Calculations with PBEsol in GPAW 26.7.0 are used to search 14 crystals that contain iodine for a mean nearest-neighbour distance of 3.1959 Å, within 0.0500 Å. One candidate is calculated at a time. For all candidates, the mean atomic mass is available in advance, as given in the following table.

<table>
<tr><th>candidate</th><th>structure</th><th>mean atomic mass (u)</th></tr>
<tr><td>Cs3I2Br</td><td>Cmmm</td><td>122.07</td></tr>
<tr><td>BiAsPI</td><td>P3m1</td><td>110.44</td></tr>
<tr><td>Cs2AgSbI6</td><td>P4/mmm</td><td>125.69</td></tr>
<tr><td>Cs2GeI6</td><td>Fm-3m</td><td>122.21</td></tr>
<tr><td>LuI2</td><td>fluorite</td><td>142.92</td></tr>
<tr><td>ZnCdAsI</td><td>R3m</td><td>94.90</td></tr>
<tr><td>Ba2SbI</td><td>P3m1</td><td>130.83</td></tr>
<tr><td>VCuI2F</td><td>P2/m</td><td>77.46</td></tr>
<tr><td>NaLiAg6I8</td><td>F-43m</td><td>105.77</td></tr>
<tr><td>RbTl2BiI6</td><td>Fm-3m</td><td>146.46</td></tr>
<tr><td>Cs4I3Br</td><td>Pm-3m</td><td>124.03</td></tr>
<tr><td>SrI2</td><td>fluorite</td><td>113.81</td></tr>
<tr><td>Na3SbAs2I2</td><td>Fmm2</td><td>74.30</td></tr>
<tr><td>Cs2NaI3</td><td>P-3m1</td><td>111.58</td></tr>
</table>

The selection relies on a trend seen in earlier results for crystals that contain iodine: those with a higher mean atomic mass mostly have a larger mean nearest-neighbour distance. The initial candidate is RbTl2BiI6, which gives 3.3385 Å. The result lies above the target, so LuI2 is taken next because of its lower mean atomic mass of 142.92 u. It gives 3.1748 Å. This crystal matches the target of 3.1959 Å within the tolerance. The search ends after two runs.